At which biaxial strain in the (001) plane does the volume per atom of TaNbO5 (P2_1/m) reach 13.79 Å³, within 0.04 Å³? We answer this with PBE calculations in SIESTA. Keep in mind that runs can be done at -1.5, 0, +1.5 and +3 % and nowhere in between.

The first run, at 0 %, gives 14.10 Å³.

Because stretching a crystal usually gives it more volume, a value that is too high points to -1.5 %. That run gives 13.80 Å³. That is close enough to the target of 13.79 Å³, and we are done after two runs.